Using PBEsol in Quantum ESPRESSO, I went through 12 crystals that contain calcium one at a time to find one with a Young's modulus of 167.92 GPa, allowing 7.00 GPa. Earlier calculations had given the mean nearest-neighbour distance for every candidate, listed below.

```
candidate                  mean nearest-neighbour distance (Å)
Ca2BeN2 (I4/mmm)                                         1.889
CaGe2PbO6 (Fm-3m)                                        2.054
CaGe2 (CdI2 type)                                        2.687
Ca3AsCl3 (Pm-3m)                                         2.843
CaMg3O4 (Pm-3m)                                          2.200
CaTaO3 (cubic perovskite)                                2.157
CaYSbS (P4/mmm)                                          2.951
CaH2 (Pnma)                                              2.267
NaCaP (P-62m)                                            2.883
CaMg3S4 (Pm-3m)                                          2.659
CaZn2P2 (P-3m1)                                          2.501
CaCo2Se4 (spinel)                                        2.450
```

I relied on a trend seen in earlier results for crystals that contain calcium: a larger mean nearest-neighbour distance mostly came with a lower Young's modulus.

I started with NaCaP, which gave 80.06 GPa.

The result fell short, so the next pick was CaZn2P2, which has a smaller mean nearest-neighbour distance (2.501 Å). That gave 120.13 GPa.

From a linear estimate based on the last two results, the target corresponded to a mean nearest-neighbour distance of roughly 2.045 Å. The closest remaining candidate was CaGe2PbO6, at 2.054 Å, which gave 295.02 GPa.

A straight line through the last two results put the target at a mean nearest-neighbour distance of about 2.379 Å. Of the crystals left, CaCo2Se4 came nearest (2.450 Å), and it gave 40.52 GPa.

Joining the last two results with a straight line gave about 2.252 Å for the mean nearest-neighbour distance needed. I picked CaH2 (2.267 Å), the nearest one left, and got 85.30 GPa.

Too low, so I moved to a smaller mean nearest-neighbour distance and tried CaTaO3, whose mean nearest-neighbour distance is 2.157 Å. The result was 165.84 GPa.

Since that was close enough to 167.92 GPa, this crystal was the one sought.